For KNO3 (R3m), the aim is a maximum zone-centre phonon frequency without LO shift of 1373.9 cm⁻¹, within 2.0 cm⁻¹. The question is what pressure gets there, and PBEsol calculations in Quantum ESPRESSO answer it. Here the choice is restricted: a run can be set up at 0, 4, 8 and 16 GPa, but nowhere else.

The search opens at 16 GPa, with a result of 1403.9 cm⁻¹. With the first run at a limit of the range and its value too high, the remaining candidates all lie on one side. Trying 8 GPa next gives 1382.5 cm⁻¹. Drawing a straight line through the last two results points to roughly 4.8 GPa. The closest setting on offer, 4 GPa, yields 1373.3 cm⁻¹. That is within the tolerance, so the search ends after three runs.